Among 12 crystals of space group P3m1 that contain phosphorus, we are looking for one with a maximum zone-centre phonon frequency without LO shift of 437 cm⁻¹, within 10 cm⁻¹. We compute the maximum zone-centre phonon frequency without LO shift for one crystal after another, using MACE-MPA-0+D3(BJ) in MACE. From earlier calculations, we already know the bulk modulus of each candidate:

```
candidate  bulk modulus (GPa)
Al3AsP2                  98.1
Al5InP6                  90.5
GaBP2                   107.4
Zn2PI                    39.5
CuSbPBr                  49.0
Ga4SbAs2P                69.5
Al4SbAs2P                83.7
In4SbAs2P                55.6
BiPTe2                   43.7
AlGa2AsP2                88.0
Al2PN                   123.8
AlIn2AsP2                74.5
```

We can use a trend from earlier results: among crystals of space group P3m1 that contain phosphorus, the bulk modulus and the maximum zone-centre phonon frequency without LO shift mostly rise together. So when the maximum zone-centre phonon frequency without LO shift should be higher, we pick a candidate whose bulk modulus is higher. The first candidate is Zn2PI, which gives 342 cm⁻¹. As the result falls short of the target, In4SbAs2P, with a higher bulk modulus of 55.6 GPa, is calculated next and gives 316 cm⁻¹. That went the wrong way: In4SbAs2P took us away from the target. The bulk modulus is only a rough guide. With the value below the target, Al4SbAs2P is tried next for its higher bulk modulus of 83.7 GPa. The result is 439 cm⁻¹. This result is close enough to 437 cm⁻¹, which makes it the crystal we were after.